Using PBEsol in VASP, we look for the biaxial strain in the (001) plane at which the density of TiCo8Mo3 (P-4m2) equals 9.703 g/cm³ to within 0.020 g/cm³. Only the settings -1, 0, +1 and +2 % can be computed, and the search is restricted to these values.

At +2 %, the first calculation gives 9.396 g/cm³. The result so far is too low, and stretching a crystal usually lowers its density. On that basis the search continues with 0 %, which returns 9.604 g/cm³.

From the last two runs, a linear estimate gives about -1.0 %. At -1 %, the nearest available setting, the result is 9.708 g/cm³. The result lies within the tolerance, which completes the search after three runs.